Target: a band gap of 0.558 eV for WMoSe4 (P-3m1), within 0.010 eV. The pressure is varied, and each run is calculated with rev-vdW-DF2 in Quantum ESPRESSO. Only the settings 0, 1.5, 3 and 6 GPa are accessible to the calculations.

Starting at 0 GPa, the result is 0.839 eV. With the value of the first run too high at the extreme setting, the search can proceed in one direction only. It continues with 1.5 GPa, giving 0.742 eV. A linear estimate from the last two runs gives about 4.3 GPa. The closest setting available is 3 GPa, which yields 0.673 eV. The last two runs, joined by a straight line, point to about 5.5 GPa. The nearest setting, 6 GPa, gives 0.562 eV. This is within tolerance of the target, 0.558 eV, and the search ends after four runs.